At which biaxial strain in the (100) plane does the in-plane stress of Ti2TaNb3N6 (Cm) come to 12.808 GPa, within 2.000 GPa? Runs with PBE in VASP were made to find out. No runs were possible between or beyond the listed settings, which were -2.4, -1.2, +1.2 and +2.4 %.

The search began at -1.2 %, which gave -9.399 GPa. So far the value had been too low. It is known that more stretching needs more tensile stress. On that basis +1.2 % was chosen next, and it gave 7.803 GPa.

The last two runs, joined by a straight line, met the target near +1.9 %. The next run used +2.4 %, as near as was available, and gave 13.069 GPa. With this the target was reached within the tolerance. The search took three runs in total.

The runs were made in the following order.

| strain (%) | in-plane stress (GPa) |
|---|---|
| -1.2 | -9.399 |
| 1.2 | 7.803 |
| 2.4 | 13.069 |